Reaching a set density in TaNbNi6 (Pmm2) by adjusting the biaxial strain in the (100) plane

This section searches for the biaxial strain in the (100) plane at which TaNbNi6 (Pmm2) has a density of 10.60 g/cm³, within 0.02 g/cm³. The runs use PBE in VASP. At present, the runs are limited to -1.5, -0.75, 0, +0.75 and +1.5 %.

The search opens with a run at 0 %, which gives 10.51 g/cm³. The value so far is too low. Since stretching a crystal usually lowers its density, the next run uses −1.5 %, which gives 10.70 g/cm³.

A linear estimate from the previous two runs gives about −0.71 %. Next comes −0.75 %, the nearest available setting, with 10.60 g/cm³. This is within the tolerance, so the search ends here.